At which pressure does the Fermi velocity of Al (fcc) come to 14.565 ×10⁵ m/s, within 0.020 ×10⁵ m/s? The question is addressed by calculations with PBEsol, carried out in VASP. Calculations are available only at 0, 3, 6 and 12 GPa, so the question can be answered only for these settings.

A first calculation is made at 6 GPa and gives 14.653 ×10⁵ m/s. With the result above the target and no direction yet known, a second run at 0 GPa is needed. It gives 14.928 ×10⁵ m/s. Because the last change led away from the target, the next setting, 12 GPa, lies on the other side. It gives 14.572 ×10⁵ m/s. The result is close enough to the target value of 14.565 ×10⁵ m/s, so the search ends after three runs.